Biaxial strain in the (001) plane and the strain normal to the plane of VWO5 (Pmn2_1)

We search for the biaxial strain in the (001) plane that brings the strain normal to the plane of VWO5 (Pmn2_1) to 0.723 % within 0.200 %, using MACE-MPA-0 in MACE. We can run calculations only at -2.4, -1.2, +1.2 and +2.4 %.

At +2.4 %, the first run yields -1.516 %. The current result is too low, and a crystal that is stretched in a plane usually gets thinner across it. The search therefore tries +1.2 % next and obtains -0.781 %. The linear estimate from the last two runs puts the target near -1.3 %. We run the closest setting, -1.2 %, and get 0.858 %. This is close enough to 0.723 % to meet the tolerance, so no further runs follow.